Selecting crystals that contain arsenic by their density

Calculations with PET-OMAD-S in UPET 0.3.1 were used to find which of 11 crystals that contain arsenic has a density of 11.085 g/cm³, within 0.300 g/cm³. We calculated one candidate at a time.

Each candidate is listed below with its known mean atomic mass.

```
candidate,structure,mean atomic mass (u)
Cd3AsP,Pmm2,88.63
Al4Ga3InAs2P6,Cm,47.98
GaInB2As4,P4/mmm,63.23
Ga2In4Sb3As3,P-4m2,99.06
In4AsP3,Cm,78.39
Pt6SbAs,I4mm,170.90
In5AsP2N2,I-4m2,73.90
Ga3Sb2As,Imm2,87.94
Ga3BAs4,P-43m,64.96
AlB2AsP2,Imm2,30.91
TaWMo2As4,Pmm2,107.05
```

Among crystals that contain arsenic, a higher mean atomic mass mostly goes with a higher density, according to earlier results. We use this to guide the search.

Al4Ga3InAs2P6 was calculated first and gave a density of 3.701 g/cm³.

Since the value was below the target, we chose a crystal with a higher mean atomic mass. The choice was TaWMo2As4, at 107.05 u, which gave 11.045 g/cm³.

The search ended with TaWMo2As4, which gave 11.045 g/cm³ and met the target of 11.085 g/cm³.